This page records a search for the strain along [111] under uniaxial stress that brings the density of states near the Fermi level of Tb3Al (Cu3Au type) to 4.263 states/eV per atom (tolerance 0.007 states/eV per atom), using PBE as implemented in VASP. The available settings are limited to -2, -1, 0, +1 and +2 %.

The value obtained at 0 %, the starting point, is 4.189 states/eV per atom.

As the value falls short of the target and the direction is not yet known, the next run is placed at +1 %. It gives 4.226 states/eV per atom.

A linear estimate from the last two results places the target near +2.0 %, so the next run is made at +2 %, yielding 4.260 states/eV per atom.

The result is within the tolerance, so no further runs are needed. The search required three runs in total.